Calculations with MACE-MPA-0 in MACE 0.3.16 are used to answer one question: at which share of Sn replaced by Ge does Sn3N4 (I-43d) reach a lattice parameter a of 7.10 Å, within 0.03 Å? Only a fixed set of settings can be run: 0, 66.7, 83.3 and 100 %.

Our first run is at 83.3 %. It yields 7.03 Å. We are below the target so far. To learn which way to go, we calculate at 100 % as well, which gives 6.91 Å.

A straight line through the last two runs reaches the target at about 74 %. The nearest available setting is 66.7 %, which gives 7.12 Å. That is close enough to 7.10 Å, and we can stop here.